### The volume per atom of MgZn3O4 (P3m1) as a function of the strain along [0001] under uniaxial stress

For MgZn3O4 (P3m1), the goal is a volume per atom of 11.861 Å³ within 0.008 Å³, and PBEsol calculations in VASP are used to find the strain along [0001] under uniaxial stress that achieves it. Only the settings -2, -1, 0, +1 and +2 % were available for the calculations, and any answer must be drawn from them.

The search opens with a run at +1 %, which gives 11.903 Å³. The value so far was too high. Because stretching a crystal usually gives it more volume, the next run used 0 %, which gave 11.861 Å³. The value is therefore acceptable, and the search concludes after two runs in total.